Finding among crystals that contain sodium a crystal with a given formation energy

To find which of 11 crystals that contain sodium reaches a formation energy of -2.5665 eV/atom within 0.1000 eV/atom, the candidates are calculated in turn with PBE in the unnamed plane-wave code.

Previous calculations have determined the mean nearest-neighbour distance of each candidate. These values are collected in the table below.

```
candidate    structure  mean nearest-neighbour distance (Å)
KNaInHg         P4/nmm                                 3.48
Na2MnFeF6         C2/m                                 2.15
NaLuTi2O6         Amm2                                 1.96
Na8MgIn3Pb4      P-6m2                                 3.21
Na2LiTlTe3      P4/mmm                                 3.07
NaBiO2            C2/c                                 2.21
NaYZr2O6          Amm2                                 2.09
Na6ZnAlSn         C2/m                                 2.97
Na8Al3InPb4      P-6m2                                 3.18
NaZr2HO5            Cm                                 1.83
Na2Zn           I4/mcm                                 3.05
```

Among crystals that contain sodium, a larger mean nearest-neighbour distance has mostly gone with a higher formation energy in earlier results. This trend guides the choice of candidates.

The first candidate is NaBiO2, with a calculated formation energy of -1.3521 eV/atom.

The last result exceeds the target, so NaZr2HO5 is calculated next, with a smaller mean nearest-neighbour distance of 1.83 Å. It gives -2.6137 eV/atom.

That meets the target of -2.5665 eV/atom within the tolerance, and the search stops after two runs.